The minimum direct gap of WS2 (P6_3/mmc) should come to 1.562 eV, within 0.020 eV. Runs with LDA in Quantum ESPRESSO search for the biaxial strain in the (0001) plane that gives it. Runs are possible only at 0, +1.2, +2.4 and +3.6 %.

Starting at +3.6 % gives 1.427 eV. The opening run took the outermost setting and fell short of the target. This leaves a single direction open. Moving to +1.2 % gives 1.709 eV. Drawing a straight line through the last two results puts the target near +2.5 %. The closest available setting is +2.4 %, which gives 1.559 eV. With this result inside the tolerance, the search is complete.